Which of the 8 crystals that contain oxygen has an elastic constant C33 of 319.8 GPa, give or take 5.0 GPa? I checked one candidate at a time with SevenNet-0 calculations in SevenNet.

For each candidate, the formation energy is known from previous calculations:

```
candidate   structure  formation energy (eV/atom)
Li2IrOsO6         R-3                       -1.27
BaCaRu2O6      P4/mmm                       -1.72
AlIn3O6            R3                       -1.91
Zr3GeO8          R-3m                       -2.73
Ba2TaSnO6      P4/mmm                       -2.59
ZnCdO2           P3m1                       -1.21
Sr3Hf2NbO9     P4/mmm                       -3.18
K2ZnS2O6         R-3m                       -1.59
```

The guide here was a trend from earlier results for crystals that contain oxygen, in which a higher formation energy mostly comes with a lower elastic constant C33.

1. AlIn3O6 came first and gave 212.4 GPa.
2. The value was below the target. Going to a lower formation energy meant Zr3GeO8, at -2.73 eV/atom, which gave 279.7 GPa.
3. Since the result was too low, I moved to a crystal with a lower formation energy, Sr3Hf2NbO9 (-3.18 eV/atom), and got 316.6 GPa.

That matches the target of 319.8 GPa, so the search among the crystals ended here after three runs.